Among 8 crystals that contain mercury, we look for one with a band gap of 3.007 eV, to within 0.100 eV. Candidates are calculated one after another with GFN1-xTB in tblite. The mean atomic mass is already known for each candidate and is listed below.

```
candidate  structure  mean atomic mass (u)
Ag2HgI4          I-4                 132.0
Cu2HgI4        I-42m                 119.3
Ag2HgI4        P-42m                 132.0
LiHgSi12      P6/mmm                  38.9
CuAgHgI4        P222                 125.7
LiHgC12       P6/mmm                  25.1
Cu2HgBr4       I-42m                  92.5
Cu2HgI4        P-42m                 119.3
```

Among crystals that contain mercury, a higher mean atomic mass has mostly gone with a larger band gap in earlier results. The search uses this as a guide.

We start with Cu2HgBr4. The result is 2.489 eV.

The value is below the target. The next candidate, Cu2HgI4 (I-42m), has a higher mean atomic mass of 119.3 u and yields 2.874 eV.

Fitting a straight line to the last two results gives a mean atomic mass of roughly 128.6 u. Of those left, CuAgHgI4 (125.7 u) is nearest, and its value is 2.944 eV.

This crystal meets the target 3.007 eV within the tolerance, so it is the one sought. The search ends after three runs.